Screening crystals that contain lead by maximum zone-centre phonon frequency without LO shift

Among 14 crystals that contain lead, the aim is to find one with a maximum zone-centre phonon frequency without LO shift of 592.10 cm⁻¹, within 9.00 cm⁻¹, by calculating the maximum zone-centre phonon frequency without LO shift with PET-OMAD-S in UPET for one candidate after another.

Earlier calculations provide the mean nearest-neighbour distance for every candidate, as collected in the following table.

\begin{tabular}{lr}
\hline
candidate & mean nearest-neighbour distance (Å) \\
\hline
ZrPbSbN (P3m1) & 2.424 \\
PtPb (NiAs type) & 2.788 \\
CdPb4Te5 (I4/m) & 3.090 \\
HgPbTe2 (P6\_3mc) & 2.894 \\
Pt6Si2Pb (P-62m) & 2.501 \\
Ta6SnPb (Pm-3) & 2.700 \\
Pb2Se3S (Fmm2) & 2.581 \\
Ge4PbTe2Se3 (R3m) & 2.811 \\
Pb2NCl (R-3m) & 2.704 \\
Au2SnPbTe4 (I-4) & 2.784 \\
CdPb4Te2Se3 (Cm) & 3.039 \\
La2ZnAg4Pb (R-3m) & 2.901 \\
ZnPbSeS (P3m1) & 2.488 \\
Pd3Pb (Cu3Au type) & 2.856 \\
\hline
\end{tabular}

Among crystals that contain lead, a larger mean nearest-neighbour distance has mostly gone with a lower maximum zone-centre phonon frequency without LO shift in earlier results, and this guides the search.

The first candidate is Ta6SnPb, and its maximum zone-centre phonon frequency without LO shift comes out as 205.45 cm⁻¹.

The value falls short, so the choice falls on a smaller mean nearest-neighbour distance: ZrPbSbN (2.424 Å) yields 595.03 cm⁻¹.

Since this is within the tolerance of the target value, this crystal is the one that was looked for, found after two runs.